Which of the 9 crystals with the wurtzite structure has a minimum direct gap of 4.37 eV? A result within 0.20 eV is accepted, and the minimum direct gap is obtained for each candidate separately from PBE0 calculations in PySCF 2.15.1. The geometries were taken from an earlier relaxation carried out with r2SCAN.

The mean atomic mass of each candidate is already known and is listed below.

| candidate | mean atomic mass (u) |
|---|---|
| SiGe | 50.36 |
| BAs | 42.87 |
| CuCl | 49.50 |
| BP | 20.89 |
| AlN | 20.49 |
| BN | 12.41 |
| CuI | 95.22 |
| InAs | 94.87 |
| SiSn | 73.40 |

For crystals with the wurtzite structure, earlier results indicate that the minimum direct gap is mostly smaller where the mean atomic mass is higher. This trend is used in choosing the next candidate.

The search is begun with SiSn, for which 1.51 eV is obtained.

As the result is too low, BAs is taken next, its mean atomic mass of 42.87 u being lower. The calculation gives 3.76 eV.

A value below the target calls for a crystal with a lower mean atomic mass. The choice falls on BP (20.89 u), which yields 4.39 eV.

Since the target of 4.37 eV is met within the tolerance, this crystal is taken as the answer.